Task: tune the pressure until Al4GaIn3O12 (R3) has a band gap of 3.636 eV, within 0.020 eV. All runs are r2SCAN+rVV10 in VASP. Structures come from an earlier relaxation with PBEsol. The available settings are limited to 0, 5, 10 and 20 GPa, and the answer must be sought among these.

At 5 GPa the first run comes out at 3.532 eV. Too low so far. To see which direction helps, a second run at 20 GPa: 3.806 eV. The linear estimate says about 10.7 GPa. We ran the nearest available setting, 10 GPa, and got 3.637 eV. That matches 3.636 eV within the tolerance. Search finished.

For the record, every run described so far is listed below in the order it was done.

| pressure (GPa) | band gap (eV) |
|---|---|
| 5 | 3.532 |
| 20 | 3.806 |
| 10 | 3.637 |